### In-plane stress of KNbO3 (cubic perovskite) as a function of biaxial strain in the (001) plane

This search varies the biaxial strain in the (001) plane for KNbO3 (cubic perovskite). The target is an in-plane stress of 7.37 GPa, give or take 0.90 GPa. The calculations use PBE in CP2K 2026.2. The runs are limited to -2, -1, +1 and +2 %.

First run: at -2 %, the value is -9.65 GPa.
So far the result is too low. Since more stretching needs more tensile stress, the next run uses +1 %. The result is 4.04 GPa.
A linear estimate from the last two runs points to about +1.7 %. We run at +2 %, the closest setting available. The result is 7.64 GPa.
This result meets the target. The search stops after three runs.